# Screening crystals of space group P2_1/c that contain oxygen for a target Young's modulus

Problem: find a crystal among 9 crystals of space group P2_1/c that contain oxygen with a Young's modulus of 261.6 GPa, within 8.0 GPa. Method: calculate the Young's modulus with PBEsol in VASP, candidate by candidate.

Earlier calculations give the formation energy of each candidate, as listed in the table below.

| candidate | formation energy (eV/atom) |
|---|---|
| LiLa2TaO6 | -3.229 |
| SrMgO4 | -1.856 |
| TiO2 | -3.140 |
| RbHSO4 | -1.672 |
| CaMgO4 | -1.906 |
| BaSnO2 | -2.076 |
| ZrO2 | -3.570 |
| HfO2 | -3.689 |
| BaLa2ZrO6 | -3.247 |

Among crystals of space group P2_1/c that contain oxygen, a higher formation energy mostly goes with a lower Young's modulus, according to earlier results. We use this to choose the next candidate. Our first choice is BaLa2ZrO6, and its Young's modulus is 112.1 GPa. Since the value is too low, we choose HfO2, whose formation energy is lower, at -3.689 eV/atom. Its result is 268.1 GPa. The search is therefore complete after two runs, and this crystal is the answer.